This section locates, by PBEsol calculations in VASP 6.6.1, the biaxial strain in the (001) plane for which the maximum atomic spin moment of MnFe3Co4 (Cm) equals 2.669 μB within 0.006 μB. Calculations are available only at 0, +0.8, +1.6 and +2.4 %.

The calculation at 0 %, the starting point, gives 2.589 μB.

Starting from an extreme setting, the first run fell short of the target. With one side of the range excluded, +0.8 % was chosen next and gave 2.630 μB.

A straight line through the two most recent points meets the target near +1.56 %. The run at +1.6 %, the nearest possible setting, yields 2.667 μB.

This value falls within the tolerance, and no further runs are needed.